## Tuning the mean nearest-neighbour distance of KMgF3 (cubic perovskite) through the biaxial strain in the (001) plane

At which biaxial strain in the (001) plane does the mean nearest-neighbour distance of KMgF3 (cubic perovskite) reach 2.177 Å, within 0.001 Å? We answer this with PET-OMAD-S calculations in UPET 0.3.1. The calculations are limited to a fixed set of settings, namely 0, +1, +2 and +3 %.

We start at 0 %, which gives 2.161 Å. So far the value is too low. Since stretching a crystal usually moves its atoms apart, the next run moves to the side that this points to, with +1 %, and gives 2.166 Å.

From a linear estimate based on the last two runs, the target lies at about +3.2 %. Running at +3 %, the nearest available setting, yields 2.177 Å. This is close enough to the target of 2.177 Å, within the tolerance, and the search ends after three runs.